## FeNi (P4/mmm): reaching a target minimum optical phonon frequency by varying the pressure

Question: at which pressure does the minimum optical phonon frequency of FeNi (P4/mmm) reach 397 cm⁻¹, within 3 cm⁻¹? Calculations with EAM in LAMMPS 22 Jul 2025 answer it. Runs are available only at 0, 2, 4 and 8 GPa.

The first run is at 0 GPa. It gives 376 cm⁻¹. First run: extreme setting, value too low. Remaining settings lie on one side. Run at 2 GPa gives 384 cm⁻¹.

A straight line through the two latest runs meets the target at about 5.2 GPa. At 4 GPa, the nearest setting, the run gives 391 cm⁻¹. The last step moved toward the target but stopped short. A run further on, at 8 GPa, gives 404 cm⁻¹. No available setting hits 397 cm⁻¹. Between 4 GPa and 8 GPa the result crosses the target, but both ends fall outside the tolerance. Nearest: 4 GPa, 391 cm⁻¹. Straight-line estimate: about 5.8 GPa.